**Finding the right strain along [001] under uniaxial stress for a chosen effective electron mass in Zr2HfTiO8 (I-4)**

We want the strain along [001] under uniaxial stress at which Zr2HfTiO8 (I-4) has an effective electron mass of 2.77 mₑ, to within 0.01 mₑ, and we find it with revTPSS calculations in VASP 6.6.1. The structures themselves were not relaxed in these calculations. That step had been done earlier with PBEsol. The possible settings are 0, +1, +2 and +3 %. Runs at other values are not an option.

The search opens at 0 %, with a result of 2.74 mₑ.

The opening run sat at one end of the range of settings, and its value was too low. With only one direction left to explore, we move to +1 %, which produces 2.77 mₑ. That is close enough, and the search ends.